The target is an isotopically pure lattice thermal conductivity at 300 K of 53.76 W/(m K) for AlBAs2 (R3m), within 0.40 W/(m K). The setting to vary is biaxial strain in the (0001) plane. Each run uses PBEsol in VASP 6.6.1. The settings at which a calculation may be performed are restricted to -1, 0, +1 and +2 %.

The first result is 50.14 W/(m K). It comes from the run at +2 %.

The first run used a setting at one end of the range. Its result was too low. Only settings on one side remain. The next run uses 0 %. It gives 56.85 W/(m K).

The last two runs give a straight line. That line hits the target at roughly +0.9 %. So the next run is at +1 %. It yields 53.98 W/(m K).

This is within the tolerance. The search ends here.